The pressure is sought at which CsLuTi2O6 (Amm2) has a band gap of 3.83 eV, with a tolerance of 0.01 eV. Calculations with HSE06 in VASP decide the question. Structures: relaxed with r2SCAN prior to these calculations. Calculations are available only at the following settings: 0, 1.5, 3, 4.5 and 6 GPa.

The search begins at 0 GPa, where the value obtained is 3.97 eV. With 3 GPa, the next run gives 3.83 eV. This setting was chosen because the first run, made at the outermost available setting, gave a value above the target, which leaves settings on one side only. The result lies within the tolerance, so the search ends here.